Among 11 crystals that contain sulfur, which one reaches a band gap of 2.206 eV, within 0.090 eV? Candidates are calculated one by one with PBEsol+D3(BJ) in GPAW. Structures came from an earlier relaxation with PBE.

For all candidates, the mean atomic mass is known beforehand:

| candidate | structure | mean atomic mass (u) |
|---|---|---|
| Na4SeS | Amm2 | 34 |
| ZnHgS2 | P3m1 | 83 |
| Cd2Hg2SeS3 | Pmm2 | 100 |
| Hg4TeSe2S | Pm | 140 |
| Mg3HgSe2S2 | Cm | 62 |
| Ga2Ag2TeS3 | C2 | 72 |
| Cd8TeSe3S4 | P3m1 | 87 |
| Cs2S3 | Cmc2_1 | 72 |
| Na2ZnS2 | Ibam | 35 |
| Al2S3 | R-3c | 30 |
| SiS2 | I-42d | 31 |

The choice is guided by a trend seen in earlier results for crystals that contain sulfur: a higher mean atomic mass mostly goes with a smaller band gap.

1. First up is Mg3HgSe2S2, which gives 1.399 eV.
2. Since the result is below the target, I picked Na2ZnS2, with a lower mean atomic mass of 35 u, and got 2.250 eV.

Close enough: this is the crystal that was wanted.